### Finding the strain along [0001] under uniaxial stress at which GaAlSb2 (R3m) reaches the wanted volume per atom

We look for the strain along [0001] under uniaxial stress at which GaAlSb2 (R3m) has a volume per atom of 28.592 Å³, within 0.020 Å³. All runs use PBEsol in VASP. Runs are possible only at -2.25, -1.5, -0.75 and 0 %.

At 0 %, the first run gives 28.962 Å³. The value so far is too high. Since stretching a crystal usually gives it more volume, the next run used −0.75 %, which gave 28.839 Å³. The last two runs, joined by a straight line, point to about −2.26 %. The nearest setting available is −2.25 %, which gives 28.599 Å³. This is close enough to the target, and the search ends after three runs.